**Screening crystals that contain magnesium for one particular volume per atom**

Among 12 crystals that contain magnesium, we look for a volume per atom of 24.0 Å³, within 1.0 Å³. Calculations with PBEsol in SIESTA 5.4.2 handle one candidate at a time. The mean atomic mass of each candidate is known in advance, as the table shows:

| candidate | structure | mean atomic mass (u) |
|---|---|---|
| MgS | rock salt | 28.18 |
| MgAl2O4 | R3m | 20.32 |
| Li2MgSn | Heusler | 39.22 |
| Mg2TeSe | P4/mmm | 63.80 |
| CaMg2As2 | P-3m1 | 47.71 |
| MgCdHg2Te4 | Pmm2 | 131.04 |
| MgAl10In | C2/m | 34.08 |
| MgRuSn4 | I4/mcm | 100.04 |
| Mg4TeSeS2 | P-4m2 | 45.99 |
| Mg4CdTe4S | Imm2 | 75.21 |
| Mg3ZnO4 | Pm-3m | 25.29 |
| KMgSb | P6_3mc | 61.72 |

Among crystals that contain magnesium, a higher mean atomic mass usually goes with a larger volume per atom. The search uses this as a guide.

Starting with Mg4CdTe4S, we get 31.8 Å³.

This is above the target. A candidate with a lower mean atomic mass should help, and CaMg2As2 has one, at 47.71 u. Its result is 23.2 Å³.

This crystal matches 24.0 Å³ closely enough. The search is over.